To find the strain along [1-100] under uniaxial stress for which the band gap of MgCd2Te2Se (P3m1) is 0.720 eV (within 0.005 eV), I ran a series of PBEsol calculations in VASP 6.6.1. Only -2.4, -1.6, -0.8 and 0 % can be used as settings.

Starting at 0 %, I obtain 0.828 eV. First run: an extreme setting, and the value is too high. There is nothing further out in that direction, so the search moves the other way. -0.8 % gives 0.792 eV. Drawing a straight line through the two most recent results puts the target at roughly -2.40 %. The nearest setting I can use is -2.4 %. It gives 0.719 eV. The value is within the tolerance, so the search was complete after three runs.